### Finding the biaxial strain in the (100) plane at which HgCl (I4/mmm) reaches a set in-plane stress

The task is to find the biaxial strain in the (100) plane at which HgCl (I4/mmm) has an in-plane stress of 0.75 GPa, within 0.07 GPa. The runs use r2SCAN+D3(BJ) in GPAW. The setting must be one of -2, -1, +1 and +2 %, as no other runs are possible.

A first calculation at +1 % yields 0.35 GPa.

So far the result is too low, and more stretching needs more tensile stress. This points to +2 % as the next setting. It gives 0.71 GPa.

Here the result meets the target of 0.75 GPa within the tolerance, and the search is finished.